The biaxial strain in the (001) plane at which Mg2Pb (antifluorite) reaches a chosen mean nearest-neighbour distance

At which biaxial strain in the (001) plane does the mean nearest-neighbour distance of Mg2Pb (antifluorite) reach 2.9949 Å, within 0.0020 Å? Calculations with PBE in VASP answer this. Runs are possible at -1.5, -0.75, 0, +0.75 and +1.5 % and at no other setting.

At −0.75 %, the first calculation gives 2.9853 Å.

It is known that stretching a crystal usually moves its atoms apart. Since the value so far is too low, this points the search toward +0.75 %, and that setting gives 3.0031 Å.

From a straight line through the two latest points, the target should be near +0.06 %. At 0 %, the nearest possible setting, we get 2.9940 Å.

This is within the tolerance of the target, so the search ends here.